Question: what biaxial strain in the (001) plane gives ZrHfCo4Si4 (Cmmm) a density of 7.8 g/cm³, within 0.1 g/cm³? The runs below use PET-OMat-S as implemented in UPET. The settings I can compute are limited to -1.5, 0, +1.5 and +3 %.

My first run is at 0 %. It gives 7.6 g/cm³.

Result so far: too low. It is known that stretching a crystal usually lowers its density, which points to −1.5 %. That run gives 7.8 g/cm³.

The value is close enough to 7.8 g/cm³, so I end the search after two runs.